Which of 11 crystals that contain chlorine reaches a band gap of 2.06 eV, within 0.20 eV? We answer this with HSE06@PBE in GPAW, calculating one candidate at a time. We take the crystal structures from relaxations carried out with PBE.

The following table gives the known mean atomic mass for all candidates.

| candidate | structure | mean atomic mass (u) |
|---|---|---|
| Cs2Cd2I3Cl3 | P-4m2 | 97.77 |
| CsClO3 | R3m | 43.27 |
| CsRb3Br2Cl2 | I4/mmm | 77.50 |
| CsRbInAgCl6 | F-43m | 65.38 |
| CsSnICl2 | P4/mmm | 89.88 |
| NaLiICl | R3m | 48.07 |
| Cs2InSbBrCl5 | I4mm | 75.96 |
| In2Tl2IBr2Cl | P4mm | 120.07 |
| Rb2HCl | P4/mbm | 51.85 |
| Rb3BrCl2 | P-6m2 | 67.87 |
| Cs2HgPdI3Cl3 | Fmm2 | 105.99 |

For crystals that contain chlorine, earlier results link a higher mean atomic mass to a smaller band gap in most cases, and the choice of the next candidate follows this trend.

Rb2HCl comes first and gives a band gap of 4.29 eV. The result exceeds the target. We pick CsRb3Br2Cl2, with a higher mean atomic mass of 77.50 u, and obtain 5.56 eV. Contrary to the rule of thumb, CsRb3Br2Cl2 moves the result away from the target, so the mean atomic mass does not tell the whole story. To bring the value down, the next candidate is Cs2HgPdI3Cl3, with a higher mean atomic mass of 105.99 u. It gives 2.30 eV. Since the value is too high, we move to a higher mean atomic mass and calculate In2Tl2IBr2Cl (120.07 u), which yields 2.11 eV. This is the crystal the search looks for, so the search stops.